Among 12 crystals of three elements, we look for one that reaches a maximum zone-centre phonon frequency without LO shift of 184 cm⁻¹, within 20 cm⁻¹, calculating each candidate with rVV10 in the unnamed code.

Earlier calculations give the mean nearest-neighbour distance of each candidate, as the following table lists.

```
candidate          mean nearest-neighbour distance (Å)
Sc2Ge2Se5 (P-3m1)                                 2.76
HgSnS2 (Pm)                                       2.83
BiTeS2 (C2)                                       2.65
ZrSnSe4 (P-3m1)                                   2.75
WTeS (P3m1)                                       2.59
GeSnO2 (Pmn2_1)                                   2.03
SnBiBr (P3m1)                                     3.18
MoTeSe (P-6m2)                                    2.67
Ga2Te2Se (R-3m)                                   2.80
SnAsBr (P3m1)                                     2.84
H3C3S (P2_1/c)                                    1.25
Sn3Te5Se (R3)                                     3.00
```

Among crystals of three elements, a larger mean nearest-neighbour distance mostly goes with a lower maximum zone-centre phonon frequency without LO shift, as earlier results show. The search uses this to choose its candidates. For SnBiBr, the first candidate, the calculated maximum zone-centre phonon frequency without LO shift is 125 cm⁻¹. This is too low, so the next candidate has a smaller mean nearest-neighbour distance: SnAsBr, with 2.84 Å. It gives 196 cm⁻¹. So the search ends here, with the crystal it looks for.